Screening crystals that contain nitrogen by minimum direct gap

Among 12 crystals that contain nitrogen, we seek one with a minimum direct gap of 4.930 eV, allowing a deviation of 0.200 eV. Each candidate is calculated separately with optB86b-vdW, using VASP 6.6.1.

Values of the mean nearest-neighbour distance for all candidates, taken from earlier calculations, appear in the following table.

| candidate | structure | mean nearest-neighbour distance (Å) |
|---|---|---|
| ScAlN2 | P4/mmm | 2.156 |
| Al2GaInN4 | P-42m | 1.951 |
| Sc3In2N5 | I4/mmm | 2.242 |
| AlBPN | P-6m2 | 1.830 |
| BN | R3m | 1.450 |
| B2PN | P-6m2 | 1.687 |
| AlBN2 | P3m1 | 1.647 |
| GaInN2 | R-3m | 2.201 |
| AlBN2 | P-6m2 | 1.663 |
| Y2Sc5AlN8 | C222 | 2.233 |
| YN | rock salt | 2.439 |
| ScInN2 | R-3m | 2.274 |

Since earlier results for crystals that contain nitrogen show that those with a larger mean nearest-neighbour distance mostly have a smaller minimum direct gap, the mean nearest-neighbour distance served as a guide in choosing the next candidate.

A first calculation, for Al2GaInN4, returns 1.876 eV. To bring the value up, the search turns to AlBN2 (P3m1), which has a smaller mean nearest-neighbour distance of 1.647 Å. Its result is 5.038 eV. That result matches the target of 4.930 eV, so this crystal is the one that was sought.